To find which of 12 crystals that contain boron had a minimum direct gap of 4.0 eV (tolerance 0.2 eV), I calculated the minimum direct gap candidate by candidate using VASP 6.6.1 with HSE06. Before these runs, the structures had already been relaxed with rev-vdW-DF2.

For every candidate the mean atomic mass was already available, as listed below.

| candidate | mean atomic mass (u) |
|---|---|
| AlInBN3 (P3m1) | 32 |
| ScB2N3 (P6_3/mcm) | 18 |
| InB7N8 (Cmm2) | 19 |
| InBN2 (P-6m2) | 38 |
| AlB5P2N4 (P3m1) | 17 |
| AlBN2 (Cmm2) | 16 |
| BAs (Fmm2) | 43 |
| BAs (P-6m2) | 43 |
| BN (Fmm2) | 12 |
| BN (zinc blende) | 12 |
| BN (R3m) | 12 |
| Al3B5P8 (Pmm2) | 24 |

I relied on a trend seen in earlier results for crystals that contain boron: a higher mean atomic mass mostly came with a smaller minimum direct gap.

The search began with BN (zinc blende), for which I got 10.6 eV. Since the value was too high, I went for InBN2, with a higher mean atomic mass of 38 u. It came out at 0.5 eV. A linear estimate from the previous two results put the target at a mean atomic mass near 29 u. Next was AlInBN3, whose mean atomic mass of 32 u was the closest left, and it came out at 0.7 eV. The result was below the target, so the next candidate needed a lower mean atomic mass. I chose InB7N8 (19 u), which gave 4.0 eV. The result was within the tolerance, so the search among the crystals ended here after four runs.